# Finding the biaxial strain in the (001) plane at which MnTeO (I-4m2) reaches a target density

For MnTeO (I-4m2), the biaxial strain in the (001) plane is sought at which the density comes to 5.769 g/cm³, with a tolerance of 0.010 g/cm³. Each run is a PBEsol calculation in VASP. Calculations are available only at -2, -1, 0, +1 and +2 %.

The first run, at -2 %, gives 5.960 g/cm³. So far the value is too high. It is known that stretching a crystal usually lowers its density. The next run accordingly used 0 % and obtained 5.821 g/cm³. From a linear estimate through the last two points, the target lies at about +0.7 %. The next run therefore uses +1 % and gives 5.764 g/cm³. The value falls within the tolerance, which ends the search after three runs.